Worked problem: a target volume per atom among crystals of space group P-6m2 that contain palladium

Problem: which of 12 crystals of space group P-6m2 that contain palladium has a volume per atom of 16.90 Å³, within 0.20 Å³? The volume per atom is calculated with EAM in LAMMPS, one candidate at a time.

The mean atomic mass of each candidate is already known:

\begin{tabular}{lr}
\hline
candidate & mean atomic mass (u) \\
\hline
Pd3Pt & 129 \\
Co2AgPd & 83 \\
Ni2Pd & 75 \\
Co5Pd & 67 \\
CoNi4Pd5 & 83 \\
Co2Pd & 75 \\
Co5Pd3 & 77 \\
Co2NiPd & 71 \\
AgAu4Pd & 167 \\
CoNiPd & 75 \\
Au3Pd & 174 \\
AgAu2Pd & 152 \\
\hline
\end{tabular}

Since earlier results for crystals of space group P-6m2 that contain palladium mostly pair a higher mean atomic mass with a larger volume per atom, this trend directs the search.

The search begins with Co2AgPd, which gives 13.74 Å³. That is too low, so a crystal with a higher mean atomic mass comes next: AgAu2Pd, with a mean atomic mass of 152 u. It gives 16.35 Å³. A straight line through the last two results puts the target at a mean atomic mass of about 167 u. Of the crystals left, AgAu4Pd comes nearest (167 u) and gives 16.86 Å³. Since this result meets the target within the tolerance, this crystal is the answer.